**A screen of crystals of space group P2/m that contain oxygen for a chosen band gap**

We search 11 crystals of space group P2/m that contain oxygen for a band gap of 6.862 eV, within 0.100 eV, and calculate the band gap for one candidate at a time with PBE0@PBE in GPAW 26.7.0. For the geometry, we rely on a prior relaxation with r2SCAN.

We already know the mean atomic mass of all candidates, as the following table shows.

| candidate | mean atomic mass (u) |
|---|---|
| Mg2ZnCd3O6 | 45.60 |
| SiGe3O8 | 31.16 |
| SiSn3O8 | 42.68 |
| HfGe4SnO8 | 51.12 |
| Si3SnO8 | 27.58 |
| Mg4HfSnO8 | 37.32 |
| TaNbO5 | 50.55 |
| HfCd4SnO8 | 62.49 |
| Si3GeO8 | 23.74 |
| Y4AsClO4 | 53.00 |
| HfZn4SnO8 | 49.05 |

Among crystals of space group P2/m that contain oxygen, a higher mean atomic mass mostly goes with a smaller band gap, according to earlier results. This guides which candidate I pick next.

The first candidate is SiGe3O8, and its band gap is 5.002 eV.

The value falls short of the target. We therefore try Si3GeO8, which has a lower mean atomic mass of 23.74 u, and obtain 6.815 eV.

The search stops here, after two runs, because this crystal meets the target closely enough.